Screening crystals of the WC type for a target volume per atom

Calculations with LDA in VASP 6.6.1 are made one candidate at a time to find which of 15 crystals of the WC type has a volume per atom of 16.51 Å³, within 0.50 Å³. The mean atomic mass of each candidate is already known and is listed below.

| candidate | mean atomic mass (u) |
|---|---|
| CuO | 39.8 |
| MoP | 63.5 |
| IrTc | 144.6 |
| AgAu | 152.4 |
| CoS | 45.5 |
| PbS | 119.6 |
| AuPd | 151.7 |
| PtTc | 146.0 |
| OsMo | 143.1 |
| PtMo | 145.5 |
| NbTe | 110.3 |
| CoO | 37.5 |
| BiSb | 165.4 |
| WC | 97.9 |
| AgRh | 105.4 |

The choice of candidates follows a trend seen in earlier results for crystals of the WC type, where a higher mean atomic mass mostly goes with a larger volume per atom.

The first candidate is AuPd, with a calculated volume per atom of 15.42 Å³. Since the value falls short of the target, a crystal with a higher mean atomic mass is chosen next. This is BiSb, at 165.4 u, which gives 21.41 Å³. From a straight line through the last two results, the target corresponds to a mean atomic mass of about 154.2 u. The nearest candidate left is AgAu, with 152.4 u. It gives 16.35 Å³. The search ends here, since this crystal meets the target within the tolerance.